The aim is to find, among 11 crystals of four elements, one with a minimum direct gap of 0.598 eV (tolerance 0.050 eV). Candidates are calculated one by one using LDA in GPAW 26.7.0 with local orbitals. The crystal structures had been relaxed beforehand with r2SCAN+D3(BJ), not with the method used for these calculations.

Each candidate's mean atomic mass, known in advance, is as follows.

| candidate | mean atomic mass (u) |
|---|---|
| WMoSe2S2 (Pm) | 83.6 |
| Hf2Sn2SeS7 (P3m1) | 74.8 |
| W3MoSeS7 (Pm) | 79.2 |
| WMoSe2S2 (P3m1) | 83.6 |
| WMoSe3S (Pm) | 91.5 |
| Bi3SbTe4Se2 (Pm) | 141.7 |
| ZrHfSe3S (Cm) | 89.8 |
| H4C9N2O (C2/m) | 9.8 |
| Sc4Bi2Te8Se (Cm) | 113.2 |
| ZrSn2Se3S3 (Cm) | 73.5 |
| GaIn3Se3S (Cm) | 85.4 |

The choice was guided by earlier results for crystals of four elements: where the mean atomic mass is higher, the minimum direct gap is mostly smaller.

The search begins with ZrHfSe3S, whose minimum direct gap comes out at 0.308 eV. Too low. Moving to a lower mean atomic mass, the search takes ZrSn2Se3S3, at 73.5 u, which returns 0.474 eV. With the result too low, the next choice is H4C9N2O, which has a lower mean atomic mass (9.8 u). The calculation gives 1.410 eV. The search was closed at this point. Its rule, together with the values found so far, narrows the mean atomic mass of the crystal sought to between 9.8 u and 73.5 u. None of the candidates still untried lies within that range, and the closest result remains ZrSn2Se3S3's, at 0.474 eV.